Among 10 crystals that contain antimony, we look for one that reaches a density of 3.7 g/cm³, within 0.2 g/cm³, calculating each candidate with PBE+D3(BJ) in VASP. The following table shows the mean atomic mass, known in advance for every candidate.

| candidate | mean atomic mass (u) |
|---|---|
| PdSbI (Pca2_1) | 118.36 |
| InSbSe3 (R3m) | 94.70 |
| BiSbTeSe2 (P2/m) | 123.26 |
| Bi2Sb6Te10SeS (Pm) | 126.78 |
| AlB5Sb3N3 (C2) | 40.69 |
| SbBr3 (C2/m) | 90.37 |
| SnPbSb2 (R3m) | 142.36 |
| SbAsF6 (Pm) | 38.83 |
| Bi4Sb2Te5Se (P3m1) | 149.70 |
| BSb2AsP2 (Cm) | 65.20 |

The choice follows a trend from earlier results for crystals that contain antimony: those with a higher mean atomic mass mostly have a higher density.

1. The first candidate, Bi4Sb2Te5Se, gives 7.8 g/cm³.
2. Since the value is too high, we choose AlB5Sb3N3, with a lower mean atomic mass of 40.69 u. The calculation gives 3.7 g/cm³.

The crystal thus fulfils the condition, and the search ends after two runs.